# Identifying a crystal with a chosen elastic constant C13 among crystals of two elements

Among 9 crystals of two elements, the aim is an elastic constant C13 of 40.29 GPa (tolerance 5.00 GPa). Candidates are calculated one by one using LDA in VASP 6.6.1. Below, each candidate is given with its volume per atom from prior calculations.

| candidate | structure | volume per atom (Å³) |
|---|---|---|
| GaP | wurtzite | 19.633 |
| ZnSe | wurtzite | 21.729 |
| TiO2 | P6_222 | 19.342 |
| ZnO | wurtzite | 11.430 |
| ZnS | wurtzite | 18.688 |
| Fe2Ni | I4/mmm | 10.386 |
| RbC8 | P6/mmm | 12.902 |
| TlAg | P4/mmm | 20.759 |
| MnNi2 | CdI2 type | 10.000 |

Earlier results for crystals of two elements show that a larger volume per atom mostly goes with a lower elastic constant C13, which guides the choice of candidates. For ZnS, the first candidate, the elastic constant C13 comes out as 51.33 GPa. Too high: the next candidate needs a larger volume per atom. GaP, at 19.633 Å³, yields 38.19 GPa. This crystal meets the target of 40.29 GPa within the tolerance, so the search stops here.